The task is to find which of 10 crystals of space group Fm-3m has a formation energy of -2.3852 eV/atom, within 0.1000 eV/atom. The formation energy is computed with r2SCAN in VASP 6.6.1, one candidate at a time.

Earlier calculations give the following values of mean nearest-neighbour distance for the candidates:

```
candidate   mean nearest-neighbour distance (Å)
TiSnCl6                                  2.4041
Sr2LiReO6                                2.0783
KLaHf2O6                                 2.2177
Tl2SeBr6                                 2.8244
Li6VBr2Cl6                               2.5546
Ag2SnBr6                                 2.8165
In3Au                                    3.1332
Pd7W                                     2.7638
Ba2ZrSnO6                                2.2505
Cs2WCl6                                  2.6610
```

Earlier results for crystals of space group Fm-3m show that those with a larger mean nearest-neighbour distance mostly have a higher formation energy. We use this to guide the choice of the next candidate.

1. Starting with Ag2SnBr6, we obtain -0.4782 eV/atom.
2. That is above the target, so the next candidate should have a smaller mean nearest-neighbour distance: Ba2ZrSnO6, whose mean nearest-neighbour distance is 2.2505 Å. It gives -3.1022 eV/atom.
3. According to a straight line through the two most recent results, the target corresponds to a mean nearest-neighbour distance of about 2.4052 Å. The candidate closest to this value is TiSnCl6, with 2.4041 Å, and it produces -1.4345 eV/atom.

Result of the search: no match. The values computed so far, read against the search rule, place the required mean nearest-neighbour distance between 2.2505 Å and 2.4041 Å. None of the candidates we have not yet tried lies in that range. The value for Ba2ZrSnO6, -3.1022 eV/atom, was the closest.